A search among crystals of two elements for a chosen volume per atom

Among 14 crystals of two elements, I looked for one with a volume per atom of 24.263 Å³, within 0.800 Å³, calculating the volume per atom with SevenNet-l3i5 in SevenNet for one candidate at a time. The mean atomic mass is already known for every candidate and is listed below:

```
candidate,mean atomic mass (u)
ZnF2 (rutile),34.5
V3N5 (Cmcm),27.9
HfN (zinc blende),96.2
NiPt (CsCl type),126.9
Ca3Ag2 (P4/mbm),67.2
SeO2 (P4_12_12),37.0
GaAs (wurtzite),72.3
ReMo (R-3m),141.1
MnB (Pnma),32.9
MnFe (CsCl type),55.4
CoGe (C2/m),65.8
Na2Te (antifluorite),57.9
NiB (CsCl type),34.8
TaMo3 (Pmma),117.2
```

The search was guided by a trend seen in earlier results for crystals of two elements, namely that a higher mean atomic mass mostly comes with a larger volume per atom.

I began with SeO2, whose volume per atom came out as 16.157 Å³. Since this falls short of the target, I turned to a crystal with a higher mean atomic mass, namely GaAs (72.3 u), and obtained 23.791 Å³. This is the crystal I was looking for, so the search ends here.